The aim here is to find the biaxial strain in the (0001) plane at which ZnHgS2 (P3m1) has a minimum direct gap of 0.85 eV, within 0.01 eV. The minimum direct gap was calculated with r2SCAN in GPAW 26.7.0. The geometries entering these calculations come from a prior relaxation with PBEsol. The setting can take only the values -3.6, -2.4, -1.2 and 0 %, and no other values were available for the calculations.

We started at 0 %, which gives 0.93 eV.

Because the first run was made at an extreme setting and its value came out too high, the search can move in one direction only. With −2.4 %, the result is 0.85 eV.

The result falls within the tolerance, which completes the search after two runs.